The runs below search for the strain along [100] under uniaxial stress that gives Al2Ga2BiAs3 (Pm) a transverse strain of −0.15 %, allowing 0.03 % either way. They were done with PET-MAD-S 1.6+D3(BJ) in UPET 0.3.1. The settings covered by the runs are -1, -0.5, +0.5 and +1 %. No other settings can be checked with this data.

A first run is made at −0.5 %. It gives 0.13 %. The value so far is too high. Since a crystal that is stretched in one direction usually shrinks across it, the next run uses +1 %, which gives −0.27 %. Drawing a straight line through the last two results puts the target near +0.55 %. The closest setting that can be used is +0.5 %, and it gives −0.14 %. This is within the tolerance, and the search ends after three runs.